This record addresses the following question: which of 12 crystals that contain oxygen has a maximum zone-centre phonon frequency without LO shift of 119.15 cm⁻¹, within 20.00 cm⁻¹? The maximum zone-centre phonon frequency without LO shift is calculated for one candidate at a time with MACE-MPA-0 in MACE.

The table below lists, for each candidate, the mean nearest-neighbour distance obtained in earlier calculations.

| candidate | structure | mean nearest-neighbour distance (Å) |
|---|---|---|
| Ca3PbO4 | C2/m | 2.406 |
| KSrNb2O6 | P4/mmm | 2.199 |
| Sc3Zn2GaO8 | R-3m | 2.048 |
| CaZrAl2O6 | Imm2 | 1.956 |
| Pr2MgSnO6 | P4/mmm | 2.131 |
| Sc2Al3BiO9 | Cmmm | 1.939 |
| BaSc2TiO6 | R32 | 1.995 |
| HfSi2SnO8 | I-4m2 | 1.723 |
| ScTiSO6 | P312 | 1.806 |
| CaPdSO | Pmmm | 2.332 |
| Sn6O | P-31c | 2.502 |
| Cu2SeO | P3m1 | 2.051 |

The search draws on a tendency seen in earlier results for crystals that contain oxygen, where those with a larger mean nearest-neighbour distance mostly have a lower maximum zone-centre phonon frequency without LO shift.

The search starts with CaZrAl2O6, which gives 743.74 cm⁻¹. To bring the result down, a crystal with a larger mean nearest-neighbour distance is chosen, namely Sn6O at 2.502 Å, and it yields 111.87 cm⁻¹. The search therefore ends with this crystal, having required two runs in total.